# Which of the crystals that contain arsenic has the wanted minimum direct gap

Among 11 crystals that contain arsenic, we looked for one with a minimum direct gap of 1.5 eV, within 0.1 eV. The minimum direct gap was calculated with MS2 in GPAW, candidate by candidate.

We started from earlier results. The table gives the volume per atom for each candidate.

```json
[
  {"candidate": "Al3As2P (P3m1)", "volume per atom (Å³)": 22.11},
  {"candidate": "AlAs (zinc blende)", "volume per atom (Å³)": 22.97},
  {"candidate": "NaLi2As (Heusler)", "volume per atom (Å³)": 16.18},
  {"candidate": "Ga3As2P (P3m1)", "volume per atom (Å³)": 22.21},
  {"candidate": "Al2AsP (P3m1)", "volume per atom (Å³)": 21.71},
  {"candidate": "In3As2P (P3m1)", "volume per atom (Å³)": 27.28},
  {"candidate": "MgGeAs2 (I-42d)", "volume per atom (Å³)": 24.67},
  {"candidate": "CaCd2As2 (P-3m1)", "volume per atom (Å³)": 23.80},
  {"candidate": "AlGaAsP (Pmm2)", "volume per atom (Å³)": 21.75},
  {"candidate": "BaCd2As2 (P-3m1)", "volume per atom (Å³)": 27.15},
  {"candidate": "Al3SbAs2 (I-4m2)", "volume per atom (Å³)": 24.95}
]
```

For crystals that contain arsenic, earlier data linked volume per atom and minimum direct gap. A larger volume per atom mostly came with a smaller minimum direct gap. That guided which candidate we tried. The search began with Al2AsP, which gave 2.5 eV. This was too high. We picked Al3SbAs2, with a larger volume per atom of 24.95 Å³. The result was 1.7 eV. Above the target. A crystal with a larger volume per atom was needed. We took BaCd2As2 (27.15 Å³), which gave 0.5 eV. The target window for volume per atom was set at 24.95 Å³ to 27.15 Å³. It followed from the earlier results and the rule that guided the search. No candidate left untried had a volume per atom inside it. The nearest value was Al3SbAs2's, 1.7 eV. The search ended there.